**Finding the biaxial strain in the (001) plane that gives Sn2P (I4_1/amd) a chosen mean nearest-neighbour distance**

At which biaxial strain in the (001) plane does the mean nearest-neighbour distance of Sn2P (I4_1/amd) come to 2.751 Å, within 0.002 Å? We determine this with PET-MAD-S 1.6 in UPET. Calculations are possible at 0, +0.75, +1.5 and +2.25 % and at no intermediate or further settings.

A first calculation at +2.25 % gives 2.728 Å. A first result below the target at the outermost setting leaves only one direction open. The search therefore turns to +0.75 % and finds 2.751 Å. The value falls within the tolerance, and the search concludes here.